Finding the share of Mg replaced by Be at which Mg2C (antifluorite) reaches a target lattice parameter a

At what share of Mg replaced by Be does Mg2C (antifluorite) reach a lattice parameter a of 4.94 Å, within 0.05 Å? Calculations with r2SCAN in the unnamed plane-wave code can answer that, as follows. Only the following settings can be run: 0, 25, 50, 87.5 and 100 %.

The first calculation is at 25 % and yields 5.21 Å. This is too high. One run does not show which direction to move in, so the second run is at 50 %, giving 4.92 Å. This result is close enough to 4.94 Å, and the search ends after two runs.